### Finding a crystal of chosen density among crystals that contain magnesium

Target: a density of 6.75 g/cm³, within 0.10 g/cm³, among 14 crystals that contain magnesium. Each candidate is calculated in turn using r2SCAN in VASP.

Each candidate's mean atomic mass is known in advance:

```
candidate            mean atomic mass (u)
Mg3Ag2P2Te (P4/mmm)                 59.78
MgF2 (fluorite)                     20.77
Mg3Zn2CdO6 (Pm)                     34.34
Mg5ZnTe6 (P31m)                     79.38
MgZrAl2O6 (P4/mmm)                  26.55
Ca2MgO3 (Immm)                      25.41
SrMg2P2 (P-3m1)                     39.64
Mg2Cu3Si (P6_3/mmc)                 44.56
MgZnAg (Cmcm)                       65.85
MgHg3Se4 (Pm)                      117.74
Mg5PbTe2Se4 (Cm)                    74.98
Mg5TeSe3S (Cm)                      51.81
MgPb2TeSe2 (P-3m1)                 120.71
Mg2ZnCd3Se6 (P2/m)                  77.09
```

Earlier results for crystals that contain magnesium show that those with a higher mean atomic mass mostly have a higher density, which guides the choice.

The first candidate is Mg5TeSe3S, with a density of 4.09 g/cm³. As the value is below the target, MgHg3Se4 is chosen next for its higher mean atomic mass of 117.74 u. It yields 6.79 g/cm³. That matches the target of 6.75 g/cm³ within the tolerance, so this is the crystal looked for, found after two runs.